Goal: find the strain along [1-100] under uniaxial stress at which the volume per atom of SiC (R3m) reaches 10.314 Å³, within 0.009 Å³. Calculations with EDIP in LAMMPS answer this. Possible settings: -3, -2, -1 and 0 % only.

First run at −3 % gives 10.205 Å³.

Stretching a crystal usually gives it more volume. With the current value too low, that points to −1 %, which gives 10.319 Å³. This is within the tolerance, so the search ends.